The search ran over 15 crystals of space group P6_3mc, looking for a density of 4.336 g/cm³ within 0.300 g/cm³. Candidates were calculated one after another with PBEsol in VASP.

We already had the mean atomic mass for each candidate, as the table below shows.

```
candidate  mean atomic mass (u)
LiGaGe                    49.76
SiCO4                     17.35
KSnSb                     93.19
ZnBeS2                    34.63
NbMnFe4                   61.87
Al5AsC3                   27.32
CaCdGeP2                  57.41
CeAgSn                   122.23
Zn2SeS                    60.45
Mg2Ti3O8                  24.63
MgHgS2                    72.25
LuScOs4                  163.47
ZnTlGe                   114.13
TiGeO4                    30.75
AlSbO4                    35.46
```

We relied on a trend from earlier results for crystals of space group P6_3mc: a higher mean atomic mass mostly came with a higher density.

We started with MgHgS2, which gave 5.000 g/cm³. The value was too high. Next came NbMnFe4, a crystal with a lower mean atomic mass (61.87 u), and it gave 8.652 g/cm³. NbMnFe4 broke the rule of thumb and moved away from the target, so more than mean atomic mass was at play. The search went on. Since the result was above the target, we moved to a lower mean atomic mass and took SiCO4 (17.35 u), which gave 2.154 g/cm³. Going by a straight line through the two latest results, we wanted a mean atomic mass near 32.30 u. That pointed to TiGeO4, with 30.75 u, which gave 2.256 g/cm³. That was too low, so the next crystal had a higher mean atomic mass. It was CaCdGeP2, with 57.41 u, and it gave 4.196 g/cm³. That matched 4.336 g/cm³, which made this the crystal we had been after.